### Setting the band gap of Mg4SiGeO8 (P3m1) through the biaxial strain in the (0001) plane

The task is to find the biaxial strain in the (0001) plane at which Mg4SiGeO8 (P3m1) has a band gap of 3.84 eV, within 0.01 eV, using LDA in SIESTA 5.4.2. Calculations are available only at the following settings: -1.5, 0, +1.5 and +3 %.

The first run, at 0 %, gives 3.92 eV.
The result lies above the target, and one run cannot show which way to move. The run at +1.5 % gives 3.84 eV.
The result meets the target of 3.84 eV within the tolerance, so no further run is needed. The search took two runs.